Which of 8 crystals of space group P6/mmm that contain fluorine had a density of 2.16 g/cm³, within 0.20 g/cm³? To find out, we calculated the density of one candidate at a time, using PBE in the unnamed plane-wave code.

We already had the mean atomic mass of all candidates, as shown in the table below.

```
candidate  mean atomic mass (u)
Li3SeF                       24
WS2F                         67
AlCl2F                       29
Pd2F                         77
ScF5                         23
Y2Si2F                       51
Zr3SiF2                      57
Ga2F                         53
```

We used a trend seen in earlier results for crystals of space group P6/mmm that contain fluorine: those with a higher mean atomic mass mostly had a higher density. This guided which candidate we picked.

We began with WS2F and obtained a density of 6.13 g/cm³. The result was above the target. We therefore picked AlCl2F, with a lower mean atomic mass of 29 u, and got 2.36 g/cm³. That was close enough, and we had found the crystal we were after.